Worked exercise: from a list of 10 crystals of space group R3m, identify one with a mean nearest-neighbour distance of 2.46 Å, give or take 0.01 Å. The calculations use Stillinger-Weber in LAMMPS and are done one by one. For every candidate the mean atomic mass is known beforehand, as listed here.

| candidate | mean atomic mass (u) |
|---|---|
| Zn4Te3Se | 90 |
| Cd5Se2S3 | 82 |
| Zn8TeSe7 | 75 |
| Hg2TeSe | 152 |
| Hg5Te4Se | 159 |
| Cd5Te4Se | 115 |
| Cd7Se3S4 | 82 |
| Zn5TeS4 | 58 |
| Zn5Te4Se | 92 |
| Zn3Hg2Se4S | 95 |

Previous results for crystals of space group R3m suggest that a higher mean atomic mass generally accompanies a larger mean nearest-neighbour distance. The choice of candidate is guided by this.

The first candidate is Zn5Te4Se, whose mean nearest-neighbour distance comes out at 2.58 Å.

Too high, so a lower mean atomic mass is wanted. We take Zn5TeS4 (58 u), which yields 2.37 Å.

From a linear estimate, a mean atomic mass of about 73 u should hit the target. Of the remaining crystals, Zn8TeSe7 is closest at 75 u, and its result is 2.46 Å.

This is the crystal that meets the target of 2.46 Å, and we stop after three runs.